Which pressure sets the density of AlRuSb2O6 (C2/m) to a given value

Calculations with PET-OMat-S in UPET were used to find the pressure at which the density of AlRuSb2O6 (C2/m) is 6.7 g/cm³, within 0.1 g/cm³. The setting can only take the values 0, 3, 6 and 12 GPa.

Starting at 0 GPa gives 6.4 g/cm³.

The value so far is too low. Since pressure raises the density, the next setting to try is 6 GPa, which gives 6.7 g/cm³.

That is close enough to 6.7 g/cm³ to be within the tolerance, so no further runs are needed.